**Which of the crystals of space group I-4 that contain nitrogen has the wanted elastic constant C12**

Problem: which of 11 crystals of space group I-4 that contain nitrogen has an elastic constant C12 of 161.95 GPa, to within 3.00 GPa? We calculate the elastic constant C12 with PBEsol in the unnamed plane-wave code, one candidate at a time.

Before starting, it helps to collect what earlier calculations tell us about the formation energy of each candidate:

```
candidate  formation energy (eV/atom)
ZnBeGe2N4                     -0.4881
Cd2SiGeN4                     -0.3612
Mg2SiSnN4                     -0.8153
MgGa2GeN4                     -0.5919
ScAl2InN4                     -1.1128
Sr2SiGeN4                     -0.9613
Zn2GaPN4                      -0.5404
SiGe5N8                       -0.2759
Al5AsN4                       -1.0579
Ca2SiGeN4                     -1.0534
Ba2SiGeN4                     -0.8833
```

In earlier work on crystals of space group I-4 that contain nitrogen, crystals with a higher formation energy mostly had a higher elastic constant C12. We rely on this trend, within crystals of space group I-4 that contain nitrogen, to pick the next candidate. Our first candidate, Sr2SiGeN4, gives 74.81 GPa. With the value too low, the next choice is Cd2SiGeN4, which has a higher formation energy of -0.3612 eV/atom and gives 127.51 GPa. The result is below target, so SiGe5N8, with a higher formation energy of -0.2759 eV/atom, is next. It gives 163.86 GPa. This is the crystal that meets the target of 161.95 GPa, so the search is complete.